Target lattice parameter c for LaY (WC type): search over pressure

Calculations with LDA in Quantum ESPRESSO are used to determine the pressure at which the lattice parameter c of LaY (WC type) equals 5.531 Å, within 0.020 Å. Calculations are available only at the following settings: 0, 2, 4 and 8 GPa.

At 4 GPa, the first run yields 5.584 Å.

It is known that pressure usually shortens the lattice parameters. As the value was too high, the search moved to 8 GPa, and the result was 5.471 Å. The target of 5.531 Å falls between the results for 4 GPa and 8 GPa, which are neighbouring settings. Both results miss it by more than the tolerance. The nearest is 4 GPa, which gives 5.584 Å. On a straight line between the two, the target corresponds to roughly 5.9 GPa.